# Determination of the biaxial strain in its plane at which PtSe2 (single layer) attains a target mean nearest-neighbour distance

The question addressed was at which biaxial strain in its plane the mean nearest-neighbour distance of PtSe2 (single layer) attains 2.575 Å, within 0.002 Å. It was answered by revPBE calculations performed with SIESTA. No runs can be carried out except at 0, +1.2, +2.4 and +4.8 %.

At +1.2 %, a value of 2.585 Å was obtained in the first run.

A value that is too high has been obtained up to this point. Since stretching a crystal usually moves its atoms apart, the setting 0 % is selected next, and the result is 2.574 Å.

The tolerance is met, and the search is concluded with two runs in total.